# Target mean nearest-neighbour distance for NbCoGe (half-Heusler): search over share of Ge replaced by Si

We search for the share of Ge replaced by Si that brings the mean nearest-neighbour distance of NbCoGe (half-Heusler) to 2.4362 Å, allowing 0.0009 Å, using r2SCAN in VASP 6.6.1. Only the settings 0, 25, 50, 75 and 100 % can be computed, and the search is restricted to them.

Starting from 50 %, the calculation returns 2.4336 Å. This is too low, and one run does not show which way to go. A second run at 100 % gives 2.4235 Å.

Wrong direction: the next run goes to 25 %, on the opposite side, and yields 2.4382 Å. No setting meets the tolerance. The target of 2.4362 Å lies between the results for 25 % and 50 %, which are neighbouring settings, but neither is close enough. The nearer one is 25 %, with 2.4382 Å. A straight line between the two results reaches the target at about 36 %.